### Screening crystals that contain lanthanum by mean nearest-neighbour distance

We have been working through 14 crystals that contain lanthanum to find one with a mean nearest-neighbour distance of 2.143 Å, within 0.040 Å, by calculating the mean nearest-neighbour distance of each candidate in turn with LDA in VASP 6.6.1. The table below gives the mean atomic mass of each candidate, which was known before the search began.

| candidate | structure | mean atomic mass (u) |
|---|---|---|
| LaAlPb | I4_1md | 124 |
| LaNdB8C4 | I4/mmm | 30 |
| La3ScO6 | Cm | 56 |
| LaAuSb2 | P4/nmm | 145 |
| La2ScTa | Pmm2 | 126 |
| LaAl2BiO6 | P4/nbm | 50 |
| RbLaS2 | R-3m | 72 |
| La2TiNiO6 | Fm-3m | 48 |
| LaClO | P4/nmm | 63 |
| La2GaInAg4 | R-3m | 112 |
| LaLuAl2O6 | P-3m1 | 46 |
| LaBe | CsCl type | 74 |
| LaTi3B | Pm-3m | 59 |
| La2ScRuO6 | Fm-3m | 52 |

For crystals that contain lanthanum, previous results indicate that the mean nearest-neighbour distance tends to be larger where the mean atomic mass is higher, and the choice of the next candidate followed this trend. We began with LaTi3B and obtained a mean nearest-neighbour distance of 2.383 Å. With the value above the target, we moved to LaLuAl2O6, whose mean atomic mass of 46 u is lower, and found 1.923 Å. A linear estimate from the latest two points places the target at a mean atomic mass of about 52 u, and La2ScRuO6, whose mean atomic mass of 52 u is closest among those left, gave 2.116 Å. With this result the sought crystal had been found, and no further candidates were examined.